The task is to find which of 14 films with (11-20) faces has an ionisation energy of 4.3 eV, within 0.1 eV. The ionisation energy is calculated one candidate at a time with PBEsol in GPAW. We already have the band gap of each candidate from previous calculations. They are:

```
candidate,crystal structure,film,band gap (eV)
VAlC2(11-20),P6_3mc,4.9 Å,0.4
ZnSe(11-20),wurtzite,7.9 Å,2.2
Ge3Sn(11-20),R3m,"6.3 Å, H-capped",1.0
Ge2SnSe2S(11-20),P3m1,5.9 Å,0.4
Cs2O(11-20),R-3m,4.1 Å,0.9
Hf2CoAuSn2(11-20),R3m,4.4 Å,0.2
Cs2TiBr3Cl3(11-20),R3m,3.7 Å,2.0
Mg2AsI(11-20),P3m1,8.2 Å,1.2
Zn2SeS(11-20),P3m1,5.8 Å,2.5
CsRbH2(11-20),R-3m,10.7 Å,1.9
In2BAs3(11-20),P3m1,8.0 Å,0.6
NaBiSeS(11-20),R3m,8.2 Å,1.6
InBiTe2(11-20),R-3m,4.5 Å,0.3
MgSiN2(11-20),P3m1,7.7 Å,1.7
```

A helpful pattern from earlier work on films with (11-20) faces is that those with a larger band gap mostly have a higher ionisation energy. We can use that to decide which candidate to try.

The search begins with Ge2SnSe2S(11-20). Its ionisation energy is 4.6 eV.

The value is too high. Going to a smaller band gap leads to Hf2CoAuSn2(11-20) at 0.2 eV, which gives 4.2 eV.

This crystal is the answer, since its result is within the tolerance of the target.